Search over biaxial strain in the (0001) plane for a target density in Ag5As (R32)

Below, the biaxial strain in the (0001) plane is varied for Ag5As (R32) until its density lies within 0.010 g/cm³ of 10.140 g/cm³. The calculations were done in UPET 0.3.1 with PET-OMAD-S. Keep in mind that runs exist for -1.6, -0.8, 0, +0.8 and +1.6 % only.

A first calculation at 0 % yields 10.032 g/cm³. The value so far is too low. Since stretching a crystal usually lowers its density, the next run moves to -1.6 %, which gives 10.229 g/cm³. From a linear estimate based on the last two runs, the target should lie at about -0.88 %. Running at -0.8 %, the closest available setting, gives 10.137 g/cm³. This is within the tolerance, so the search stops here.